For InSb (P4/mmm), the lattice parameter c should come to 5.9767 Å, within 0.0030 Å. Calculations with PBEsol in VASP determine the pressure needed. Calculations are available only at the following settings: 0, 0.5, 1 and 1.5 GPa.

Starting at 0 GPa, the run gives 5.9967 Å. So far the result is too high. It is known that pressure usually shortens the lattice parameters. The search therefore continues with 0.5 GPa and obtains 5.9775 Å. After two runs, the setting 0.5 GPa gives 5.9775 Å and meets the target of 5.9767 Å.